Using UPET 0.3.1 with PET-OMat-S, runs at several values of the share of Co replaced by In are made until the lattice parameter c of NaCoO2 (R-3m) is within 0.040 Å of 16.461 Å. Runs are available only at the following settings: 0, 33.3, 66.7 and 100 %.

The first run, at 0 %, gives 15.795 Å. The search started at one end of the range of settings. That first value was too low, so the search has to head the other way. Trying 33.3 % gives 16.101 Å. A straight line through the last two runs reaches the target at about 72 %. The nearest available setting is 66.7 %, which gives 16.367 Å. Going the same way a bit further, the run at 100 % gives 16.582 Å. The search ends without a match. Settings 66.7 % and 100 % are neighbours, and the target of 16.461 Å falls between their results, yet both miss the tolerance. The nearer one is 66.7 %, which gives 16.367 Å. Drawing a straight line between the two results puts 16.461 Å at roughly 81 %.